At which number of layers does WMoTe4 (Cm) reach a minimum direct gap of 1.101 eV, within 0.009 eV? We settle this with r2SCAN+D3(BJ) calculations done in the unnamed code. Only the settings 1, 2, 3 and 4 layers are available for runs.

The first run, at 1 layer, gives 1.164 eV. The first run already used the setting at the end of the range, and its value came out too high. Only settings on one side remain, so the next run used 2 layers, which gave 1.103 eV. This result is inside the tolerance, so the search is complete.